At what pressure does Al2GaInN4 (P-42m) get a volume per atom of 11.643 Å³, within 0.020 Å³? Calculations with PBE in VASP answer that. Keep in mind that calculations could only be done for 0, 2.5, 5 and 7.5 GPa.

First try: 5 GPa, which gives 11.803 Å³. So far the result is too high, and pressure lowers the volume per atom. That points to 7.5 GPa, and running it gave 11.651 Å³. That matches 11.643 Å³ within tolerance, so the search is done.